Which of these 9 crystals that contain zirconium reaches a bulk modulus of 205 GPa within 5 GPa? Running them in turn with SevenNet-0+D3(BJ) in SevenNet 0.13.0.

The table lists the mean nearest-neighbour distance for each candidate. These values come from earlier calculations.

| candidate | structure | mean nearest-neighbour distance (Å) |
|---|---|---|
| ZrSe2 | CdI2 type | 2.693 |
| ZrGeO4 | Cmmm | 1.944 |
| ZrHf2TiS8 | P2/m | 2.495 |
| ZrHfO4 | I-4m2 | 2.076 |
| SrCaZr2O6 | Cmmm | 2.191 |
| Mg2ZrSiO6 | R3 | 1.886 |
| Zr2N2O | I4/mmm | 2.054 |
| MgZrTiO5 | Cmc2_1 | 1.956 |
| ZrSeS | P3m1 | 2.607 |

Earlier results on crystals that contain zirconium: as the mean nearest-neighbour distance rises, the bulk modulus mostly falls. A larger mean nearest-neighbour distance usually means a lower bulk modulus. This guides which candidate to try.

ZrHfO4 first. Result: 177 GPa.

Too low a result points to a smaller mean nearest-neighbour distance, and ZrGeO4, at 1.944 Å, is calculated next, yielding 205 GPa.

This crystal is the one we wanted. Search done after two runs.